I want to know at which pressure the density of LiBC (P6_3/mmc) comes to 2.229 g/cm³, within 0.009 g/cm³. To find out, I run PBEsol calculations in ABINIT. The settings at which I am able to carry out runs are 0, 3, 6 and 12 GPa.

A run at 12 GPa comes first, and it yields 2.372 g/cm³. My result is too high at this point. Since pressure raises the density, the next setting should be 3 GPa. It gives 2.235 g/cm³. This is within the tolerance, so the search ends here.